Question: at which pressure does the density of Sr2ZnWO6 (Fm-3m) reach 6.77 g/cm³, within 0.02 g/cm³? Calculations with PBE in Quantum ESPRESSO answer it. Runs are possible only at 0, 2, 4 and 8 GPa.

The first run, at 0 GPa, gives 6.67 g/cm³.

Because pressure raises the density, a value that is too low calls for a step toward 4 GPa. That run yields 6.86 g/cm³.

The last two runs, joined by a straight line, point to about 2.1 GPa. The next run, at 2 GPa, the nearest available setting, gives 6.77 g/cm³.

The result is close enough to the target of 6.77 g/cm³. The search stops here.